Search among crystals that contain zinc for a crystal with the wanted effective hole mass

Aim: find among 14 crystals that contain zinc one whose effective hole mass is 0.236 mₑ, within 0.030 mₑ. Candidates are run one by one with LDA in SIESTA.

Values of band gap already calculated for the candidates:

| candidate | band gap (eV) |
|---|---|
| Zn3TeS2 (P3m1) | 0.35 |
| MgZnHgS3 (P3m1) | 1.00 |
| ScZn3InO6 (R3m) | 1.56 |
| Zn3HgPbS5 (R3m) | 0.58 |
| Mg2Zn3CdTe2Se4 (Cm) | 0.89 |
| TiZnCl6 (R-3) | 1.59 |
| ZnSe (R3m) | 1.38 |
| Zn2Hg3Pb3Se8 (Cmm2) | 0.36 |
| YZn3As2P (P-6m2) | 0.66 |
| MgZnO2 (I-42d) | 2.15 |
| MgZnCd2S4 (Pm) | 1.79 |
| Zn3GaInO6 (R3m) | 1.25 |
| Zn2TeSe (P3m1) | 0.53 |
| Zn3CdO4 (Amm2) | 0.45 |

As a guide: in earlier results for crystals that contain zinc, a larger band gap usually came with a larger effective hole mass.

Starting with MgZnCd2S4: 0.450 mₑ.

Since that is too high, ScZn3InO6 is run next for its smaller band gap (1.56 eV). It gives 1.531 mₑ.

The result for ScZn3InO6 moved away from the target, against the rule of thumb, so band gap is not all that counts. The search goes on. As the result is above the target, the next candidate should have a smaller band gap. Zn3TeS2, at 0.35 eV, comes out at 0.234 mₑ.

This crystal is the one sought, and the search ends.